Target: a minimum direct gap of 4.73 eV for BaTiO3 (R3m), within 0.04 eV. Variable: pressure. Method: GLLB-SC in GPAW 26.7.0. Geometry relaxation was done separately, with PBE. The available settings are limited to 0, 3, 6 and 12 GPa.

Starting at 0 GPa, the calculation gives 4.97 eV. Run one sat at the edge of the available settings and came out too high. With one side left to search, 3 GPa is next. Result: 4.72 eV. The target is 4.73 eV, and this result is within tolerance. The search ends after two runs.